**Adjusting the biaxial strain in the (11-20) plane to set the mean nearest-neighbour distance of SnC (P6_3mc)**

Using UPET with PET-MAD-S 1.6, we search for the biaxial strain in the (11-20) plane at which the mean nearest-neighbour distance of SnC (P6_3mc) comes to 2.1744 Å within 0.0010 Å. We can run calculations at -2.4, -1.6, -0.8 and 0 %, and at no other settings.

The first run, at 0 %, gives 2.1847 Å. So far the value is too high. Since stretching a crystal usually moves its atoms apart, the next run moves to the side that this points to, with −1.6 %, and gives 2.1643 Å. A linear estimate through the two most recent results points to about −0.81 %. At −0.8 %, the nearest setting available, we get 2.1741 Å. Since this lies within the tolerance, no further runs are needed.

All runs mentioned above appear in the table below, arranged in the order in which they were performed.

| strain (%) | mean nearest-neighbour distance (Å) |
|---|---|
| 0 | 2.1847 |
| −1.6 | 2.1643 |
| −0.8 | 2.1741 |